To identify a crystal with a formation energy of -1.0604 eV/atom (tolerance 0.0600 eV/atom) among 10 crystals of space group P3m1, PBE+D3(BJ) calculations were run in VASP for one candidate at a time. The mean atomic mass was already known for every candidate and is listed below.

```
candidate	mean atomic mass (u)
ZrTi2Se5S	68.21
Pt4SeS7	90.31
Ta2W2TeSe7	117.50
Zr3V2Se8S2	71.43
Zr3TiSe4S4	63.81
MgZnAsCl	50.01
AuBiNF	109.74
Ta2SeO3	81.48
CdZnS2	60.48
ReTeSe	130.93
```

Earlier results for crystals of space group P3m1 showed that those with a higher mean atomic mass mostly had a higher formation energy. This guided the choice of candidates.

The first candidate was ZrTi2Se5S, for which the formation energy came out as -1.2333 eV/atom.

The result was too low, so a crystal with a higher mean atomic mass was chosen next: Zr3V2Se8S2, with a mean atomic mass of 71.43 u. It gave -1.0793 eV/atom.

This matched the target of -1.0604 eV/atom within the tolerance, so this crystal was the one being looked for.